The target is a work function of 4.308 eV for MoGe2 (I4/mmm), with a tolerance of 0.008 eV. The setting varied is the thickness of a film with (110) faces. Each run uses PBE in VASP 6.6.1. Calculations are available only at 4.7, 7.1, 9.4 and 11.8 Å.

The starting point is 4.7 Å. There the value is 4.420 eV. The first run used an extreme setting. Its value was too high. Only settings on one side remain. The next run uses 9.4 Å. It gives 4.263 eV.

The target lies between the results at 4.7 Å and 9.4 Å. The next run is at 7.1 Å, between the two. It gives 4.309 eV. The result matches the target of 4.308 eV within the tolerance. No further run is needed.